The target is a mean nearest-neighbour distance of 2.199 Å for ScTaN2 (P6_3/mmc), with a tolerance of 0.001 Å. The setting varied is shear strain between [11-20] and [0001], and each point is calculated with MACE-MPA-0 in MACE 0.3.16. Only 0, +0.75, +1.5 and +2.25 % can be used as settings for the runs.

The search begins at 0 %, with a result of 2.212 Å. Since the first run, at the extreme setting, came out too high, the search can only move in one direction. +0.75 % comes next and gives 2.206 Å. A straight line through the two latest results crosses the target at roughly +1.62 %. With +1.5 % as the nearest available setting, the run gives 2.199 Å. The tolerance is met, and the search concludes.